### Reaching a set density of states near the Fermi level in ZrHfTaS6 (single layer) by changing the biaxial strain in its plane

The question is at which biaxial strain in its plane the density of states near the Fermi level of ZrHfTaS6 (single layer) reaches 0.37 states/eV per atom, within 0.01 states/eV per atom. We answer it with r2SCAN+rVV10 calculations in VASP. We used structures already relaxed with r2SCAN and did not relax them again. Any run has to use one of -1.2, 0, +1.2 and +2.4 %. Settings in between are not available.

Starting from −1.2 %, we obtain 0.31 states/eV per atom. The first run used a setting at the end of the range. Its result was too low. Only settings on one side remain. The next run uses 0 %. It gives 0.33 states/eV per atom. Fit a straight line to the last two results and the target lands at roughly +2.4 %. At +2.4 %, the nearest setting, we get 0.41 states/eV per atom. The linear estimate from the last two runs is about +1.2 %. The nearest setting we can use is +1.2 %: 0.37 states/eV per atom. The result matches 0.37 states/eV per atom within the tolerance, which ends the search after four runs.